Among 10 crystals of three elements, we look for one with a density of 7.0 g/cm³ within 0.2 g/cm³, calculating candidates one at a time with PBEsol in the unnamed code.

The mean atomic mass of each candidate is already known:

| candidate | structure | mean atomic mass (u) |
|---|---|---|
| In2Cu3Ag | P3m1 | 88 |
| MnPdSb | half-Heusler | 94 |
| LaNi2P2 | I4/mmm | 64 |
| TlIr2Pb2 | P-3m1 | 201 |
| ZnRh2O4 | spinel | 48 |
| Ba2Cl3F | Pmc2_1 | 67 |
| DyZnTl | P6_3/mmc | 144 |
| SnPbSe2 | P4/mmm | 121 |
| Al4CoNi | P4/mmm | 38 |
| DyMn2Si2 | I4/mmm | 66 |

Previous results for crystals of three elements link a higher mean atomic mass mostly to a higher density, and the choice is based on this. We start with In2Cu3Ag, whose density comes out as 9.0 g/cm³. Being too high, the result calls for a lower mean atomic mass. LaNi2P2, with 64 u, gives 7.1 g/cm³. This is within tolerance: LaNi2P2 gives 7.1 g/cm³, found in two runs.